## Matching a desired formation energy within crystals of space group I-42m

Among 11 crystals of space group I-42m, we seek one with a formation energy of −0.747 eV/atom to within 0.100 eV/atom, calculating the formation energy with LDA in VASP for one candidate at a time.

For each candidate, the mean nearest-neighbour distance is already available from earlier calculations and is reported below.

| candidate | mean nearest-neighbour distance (Å) |
|---|---|
| LuScAl2O6 | 1.913 |
| Al4Ga4P3N5 | 2.016 |
| AlGa6InAs8 | 2.445 |
| Cu3SbTe4 | 2.550 |
| GaIn3Se4 | 2.649 |
| Zn2AlAgO4 | 1.875 |
| GaIn3Te4 | 2.857 |
| ScAl2BiO6 | 1.951 |
| NaNbAg2S4 | 2.375 |
| Mn2SiO4 | 1.745 |
| Zn2SiO4 | 1.723 |

The choice of candidates is guided by the observation, from earlier results for crystals of space group I-42m, that a larger mean nearest-neighbour distance tends to coincide with a higher formation energy. The initial calculation, for ScAl2BiO6, returns a formation energy of −3.006 eV/atom. As this falls short of the target, a crystal with a larger mean nearest-neighbour distance is chosen next: GaIn3Se4, with 2.649 Å, which gives −0.425 eV/atom. A linear estimate from the last two results suggests that the target corresponds to a mean nearest-neighbour distance near 2.562 Å. The nearest remaining candidate is Cu3SbTe4, with 2.550 Å, which yields −0.010 eV/atom. Cu3SbTe4 does not follow the expected trend, as its result lies further from the target. Evidently the mean nearest-neighbour distance is not decisive on its own, and further candidates are calculated. With the value too high, a smaller mean nearest-neighbour distance is sought, and NaNbAg2S4 (2.375 Å) is selected. It returns −0.696 eV/atom. This crystal thus satisfies the target, and the search ends after four runs in total.